The goal is the strain along [1-100] under uniaxial stress at which NiCu (R-3m) has a Fermi velocity of 3.639 ×10⁵ m/s, to within 0.006 ×10⁵ m/s. Runs use WC in FLEUR. Structure relaxation was done earlier, with LDA. The calculations can be run at -2.4, -1.6, -0.8 and 0 % and at no other settings.

The first run, at 0 %, gives 3.620 ×10⁵ m/s. Since the first run already sat at the end of the range and fell short of the target, only settings on one side are left. Next is -0.8 %: 3.652 ×10⁵ m/s. Between -0.8 % and 0 % there is no further setting, and the target 3.639 ×10⁵ m/s lies between their results. Neither is within the tolerance. The closest result is 3.652 ×10⁵ m/s, from -0.8 %. Interpolating linearly, the target would be met at about -0.47 %.